Target: a density of 5.43 g/cm³ for VWMo2S8 (Pmm2), within 0.02 g/cm³. The biaxial strain in the (001) plane is varied in PBE+D3(BJ) runs with GPAW. Settings are limited to 0, +1.5, +3 and +4.5 %.

At 0 %, the first run gives 5.56 g/cm³.

The current result is too high. This points to +1.5 %, because stretching a crystal usually lowers its density, and the run at +1.5 % gives 5.42 g/cm³.

This is within tolerance of the target, so the search ends.

An interpolation between runs gives about +1.39 % for exactly 5.43 g/cm³.